### Picking out one of the crystals of the CsCl type by its density

The question is which of 13 crystals of the CsCl type has a density of 6.4 g/cm³, within 0.4 g/cm³. The density is calculated for one candidate at a time with PBE in GPAW. For all candidates the mean atomic mass is known in advance, as shown in the following table.

```
candidate  mean atomic mass (u)
AlRh                      64.95
MnHg                     127.76
AlAu                     111.98
AuPt                     196.03
ZrCo                      75.08
BePd                      57.72
CsH                       66.96
LaHg                     169.75
TiAl                      37.42
TiIr                     120.04
LuHg                     187.78
SnSb                     120.23
AlIr                     109.60
```

Among crystals of the CsCl type, earlier results indicate that a higher mean atomic mass usually goes with a higher density. That trend is used to guide the search. The first candidate is AlIr, and its density comes out at 13.2 g/cm³. The result is too high, so a crystal whose mean atomic mass is lower comes next. That is TiAl (37.42 u), which gives 3.8 g/cm³. The last two results, joined by a straight line, suggest a mean atomic mass of about 57.38 u. That makes BePd the next choice, with 57.72 u, and it returns 8.4 g/cm³. Unfortunately this one ends without a hit. Every result so far, read together with the rule that steered the search, points to a mean atomic mass between 37.42 u and 57.72 u, and none of the candidates we haven't tried yet lies in that range. For the record, BePd came closest to 6.4 g/cm³ with 8.4 g/cm³.